Adjusting pressure to obtain a given lattice parameter a for Ti3Bi4O12 (I4/mmm)

The question taken up next concerns Ti3Bi4O12 (I4/mmm): which pressure gives it a lattice parameter a of 3.767 Å, to within 0.002 Å? It is settled by calculations with PET-MAD-S 1.6 in UPET. Calculations are available at 0, 2.5, 5 and 7.5 GPa and at no other settings.

The search opens with a run at 0 GPa, which gives 3.808 Å. So far the result is too high. It is known that pressure usually shortens the lattice parameters, and this points the search toward 5 GPa. The value there is 3.780 Å. Fitting a straight line to the last two runs gives an estimate of about 7.3 GPa for the target. With 7.5 GPa as the nearest available setting, the result is 3.767 Å. Since this falls within the tolerance, the search is complete.

In the table below, the runs are listed once more, in the order in which they were performed.

| pressure (GPa) | a (Å) |
|---|---|
| 0 | 3.808 |
| 5 | 3.780 |
| 7.5 | 3.767 |